Among 12 crystals of space group R3c, one with a band gap of 4.2 eV (tolerance 0.2 eV) is sought. Each candidate is calculated in turn at the rSCAN level in VASP 6.6.1. The input structures were relaxed with PBE prior to this work. The table below gives the mean atomic mass for each candidate.

| candidate | mean atomic mass (u) |
|---|---|
| ScInO3 | 42 |
| ScAlO3 | 24 |
| Zr3CN | 60 |
| LiTaO3 | 47 |
| NaTaO3 | 50 |
| Zr3PC | 63 |
| LuAlO3 | 50 |
| GaInO3 | 47 |
| NaNbO3 | 33 |
| AlInO3 | 38 |
| LiNbO3 | 30 |
| AlGaO3 | 29 |

Among crystals of space group R3c, a higher mean atomic mass has mostly been found together with a smaller band gap in earlier results. This trend is used to select candidates.

First run: NaNbO3, with a band gap of 3.2 eV.

Since the value is below the target, ScAlO3 is chosen next for its lower mean atomic mass of 24 u. It yields 5.2 eV.

From a straight line through the two most recent results, the target lies at a mean atomic mass of about 28 u. The next run is therefore AlGaO3 (mean atomic mass 29 u), giving 4.3 eV.

This crystal is the one sought, and the search ends.